Which of 9 crystals with the hcp structure has a Fermi velocity of 12.57 ×10⁵ m/s, within 0.40 ×10⁵ m/s? We calculate the Fermi velocity for one candidate at a time with PBE in CP2K 2026.2.

Earlier calculations give the volume per atom of every candidate. The values are listed below.

```json
[
  {"candidate": "Fe", "volume per atom (Å³)": 10.3},
  {"candidate": "Ir", "volume per atom (Å³)": 14.5},
  {"candidate": "Tc", "volume per atom (Å³)": 14.6},
  {"candidate": "Au", "volume per atom (Å³)": 17.9},
  {"candidate": "Os", "volume per atom (Å³)": 14.2},
  {"candidate": "Mo", "volume per atom (Å³)": 16.3},
  {"candidate": "V", "volume per atom (Å³)": 13.9},
  {"candidate": "Bi", "volume per atom (Å³)": 32.0},
  {"candidate": "Sb", "volume per atom (Å³)": 27.7}
]
```

For crystals with the hcp structure, earlier results link the two properties. Those with a larger volume per atom mostly have a higher Fermi velocity. The next candidate is chosen on this basis.

We start with Os. It gives 7.80 ×10⁵ m/s. Below the target, so we move to a larger volume per atom. Sb has 27.7 Å³ and gives 10.82 ×10⁵ m/s. This falls short. The next candidate, Bi, has a larger volume per atom of 32.0 Å³. Its result is 12.39 ×10⁵ m/s. This is the one that was looked for. The search stops after three runs.